Target density for InS (Pnnm): a search over share of S replaced by Te

Here the share of S replaced by Te is varied until the calculated density of InS (Pnnm) lies within 0.1 g/cm³ of 5.9 g/cm³. All runs use PBEsol in the unnamed code. Runs are possible only at the following settings: 0, 25, 50, 75 and 100 %.

A first calculation at 0 % yields 5.3 g/cm³.
With the starting setting at the edge of what is available and its result below the target, the search can only proceed in one direction. It moves to 25 %, where the calculation returns 5.6 g/cm³.
Following a straight line through the previous two runs, the target should lie near 50 %. The nearest setting that can be used is 50 %, and it yields 5.9 g/cm³.
The result is within the tolerance, so the workflow accepts it and stops the search.